## Exercise: finding a target Debye temperature among crystals that contain nitrogen

In this exercise, the Debye temperature of 14 crystals that contain nitrogen is calculated one candidate at a time, using PET-OMAD-S+D3(BJ) in UPET, until one comes within 30.0 K of 1186.1 K. Earlier calculations give the volume per atom of each candidate, as listed in the table below.

| candidate | volume per atom (Å³) |
|---|---|
| YScAl2N4 (R-3m) | 10.225 |
| Ga5In3N8 (P3m1) | 12.663 |
| B4AsN3 (P-43m) | 7.591 |
| Si2Ge3SnN8 (Pm) | 12.133 |
| Sc2AlGa2N5 (R3m) | 9.664 |
| In2BN3 (Cmc2_1) | 11.142 |
| Hf3Si3N8 (P-6) | 13.147 |
| ScGa2In3N6 (C2/m) | 11.075 |
| AlGa5N6 (Cm) | 11.036 |
| AlN (rock salt) | 8.104 |
| InN (zinc blende) | 15.240 |
| YSc2InN4 (Cmmm) | 12.028 |
| Zn3AlGaN4 (Cc) | 13.839 |
| Al4Ga3As6N (R3m) | 20.328 |

In earlier results for crystals that contain nitrogen, crystals with a larger volume per atom have usually had a lower Debye temperature. The search makes use of this trend.

The first candidate is In2BN3, whose Debye temperature comes out at 546.6 K. This is too low, so the next candidate should have a smaller volume per atom: B4AsN3, with 7.591 Å³. It gives 1169.3 K. That matches the target of 1186.1 K within the tolerance, and the search is complete after two runs.